### Using strain along [010] under uniaxial stress to adjust the volume per atom of W4MoC5 (Cm)

The question is this. At which strain along [010] under uniaxial stress does the volume per atom of W4MoC5 (Cm) reach 10.174 Å³, within 0.010 Å³? We answer it with calculations using MACE-MPA-0 in MACE. The choice is restricted. Runs are possible at -3, -2, -1 and 0 %, and not at values in between.

We start at 0 %. The result is 10.247 Å³. Here the result is too high. Since stretching a crystal usually gives it more volume, we can tell where to look rather than guess. The next run uses −2 %, and it yields 10.148 Å³. The target lies between the results at −2 % and at 0 %. So the next run is at −1 %, between the two. It gives 10.197 Å³. The search ends without a match. The results for −2 % and −1 % bracket 10.174 Å³, yet neither falls within the tolerance. We keep −1 % as the closest, at 10.197 Å³. A linear estimate places the target near −1.5 %.

All runs mentioned above are shown in the table below. Their order follows the order of the work.

```
strain (%),volume per atom (Å³)
0,10.247
-2,10.148
-1,10.197
```